For 10 crystals that contain zinc I look for a minimum direct gap of 1.122 eV, allowing 0.100 eV. The minimum direct gap is calculated in VASP 6.6.1 with PBEsol, one candidate after another. From earlier calculations, the candidates have the volumes per atom shown here.

```json
[
  {"candidate": "La2ZnSnO6", "structure": "Fm-3m", "volume per atom (Å³)": 12.779},
  {"candidate": "MgZnCd2F8", "structure": "Immm", "volume per atom (Å³)": 13.277},
  {"candidate": "ZnCd3Se2S2", "structure": "R3m", "volume per atom (Å³)": 24.992},
  {"candidate": "MgZn2O3", "structure": "Imm2", "volume per atom (Å³)": 11.845},
  {"candidate": "Mg2Zn3CdO6", "structure": "R3", "volume per atom (Å³)": 12.493},
  {"candidate": "Mg3ZnS4", "structure": "Cmmm", "volume per atom (Å³)": 16.986},
  {"candidate": "Mg5ZnO6", "structure": "P4/mmm", "volume per atom (Å³)": 9.406},
  {"candidate": "Zn3Cd2HgTe6", "structure": "P3m1", "volume per atom (Å³)": 31.108},
  {"candidate": "BaZnO2", "structure": "P3_121", "volume per atom (Å³)": 16.755},
  {"candidate": "Zn6TeSe3S2", "structure": "Cm", "volume per atom (Å³)": 22.134}
]
```

Among crystals that contain zinc, a larger volume per atom has mostly gone with a smaller minimum direct gap in earlier results. I let this guide which candidate to try.

For Mg5ZnO6, the first candidate, the result is 3.665 eV.

The value exceeds the target. Next comes ZnCd3Se2S2, with a larger volume per atom of 24.992 Å³, and it gives 0.527 eV.

The linear estimate through the last two points is a volume per atom of 22.037 Å³. The nearest candidate still open is Zn6TeSe3S2, with 22.134 Å³. The result is 1.063 eV.

This crystal meets the target of 1.122 eV, so the search ends here.